We search 12 crystals of space group P-4m2 for a minimum direct gap of 1.31 eV, allowing a tolerance of 0.10 eV. Each candidate is treated individually with SIESTA 5.4.2 at the PBEsol level.

Earlier calculations provide the formation energy for every candidate, as summarised in the following table.

| candidate | formation energy (eV/atom) |
|---|---|
| KTiCuN2 | -0.852 |
| Li4Ti2SiGeO10 | -2.596 |
| Al2SbAs | -0.258 |
| SiGe3 | 0.012 |
| MgZn3O4 | -1.836 |
| Zn2TeSe | -0.412 |
| ZrHfS4 | -1.468 |
| AlGa2As3 | -0.367 |
| Cd4TeSeS2 | -0.521 |
| GaAl3N4 | -1.400 |
| NbAlO4 | -2.760 |
| GaBP2 | -0.221 |

Earlier results for crystals of space group P-4m2 show that those with a higher formation energy mostly have a smaller minimum direct gap. This tendency guides the choice of candidates.

Calculation of the minimum direct gap of NbAlO4, the first candidate, gives 2.16 eV. This result is too high, so a crystal with a higher formation energy is chosen next: MgZn3O4, with a formation energy of -1.836 eV/atom. It gives 1.31 eV. This crystal is therefore the one sought, and the search ends after two runs.